The aim is to locate the pressure for which the volume per atom of InBSbAs (R3m) comes to 21.029 Å³ within 0.070 Å³, using PBE in CP2K. Keep in mind that the available settings are limited to 0, 1, 2 and 3 GPa.

At 1 GPa, the first result is 21.618 Å³. Because pressure lowers the volume per atom, a result that is too high points toward 3 GPa. Running that setting gives 20.908 Å³. With the target bracketed by 1 GPa and 3 GPa, a run at 2 GPa between them comes out at 21.240 Å³. The search ends without a match. Between 2 GPa and 3 GPa, two adjacent settings, the result passes through 21.029 Å³, but neither falls within the tolerance. The nearer of the two is 3 GPa, giving 20.908 Å³, and a linear estimate places the target near 2.6 GPa.

The table below lists every run from the steps above, in the order they were carried out.

| pressure (GPa) | volume per atom (Å³) |
|---|---|
| 1 | 21.618 |
| 3 | 20.908 |
| 2 | 21.240 |